## Elemental crystals: search for a given elastic constant C12

We searched 8 elemental crystals for one with an elastic constant C12 of 145.36 GPa (within 5.00 GPa). Candidates were calculated one after another with PET-OMat-S in UPET 0.3.1.

Earlier calculations had given the volume per atom for every candidate, as shown in the following table.

| candidate | volume per atom (Å³) |
|---|---|
| Ti (P6/mmm) | 17.144 |
| Ge (diamond) | 23.992 |
| Sb (Pm-3m) | 29.634 |
| Au (fcc) | 17.939 |
| Nb (P6/mmm) | 18.709 |
| Ni (Fd-3m) | 11.329 |
| Te (P3_221) | 35.173 |
| Bi (Pm-3m) | 35.257 |

The choice followed earlier results for elemental crystals, in which a larger volume per atom was mostly accompanied by a lower elastic constant C12. The first candidate was Ge, and its elastic constant C12 came out as 35.36 GPa. The result fell short of the target, so we went to Ni, whose volume per atom of 11.329 Å³ is smaller. It gave 143.65 GPa. So this was the crystal in question, found after two runs.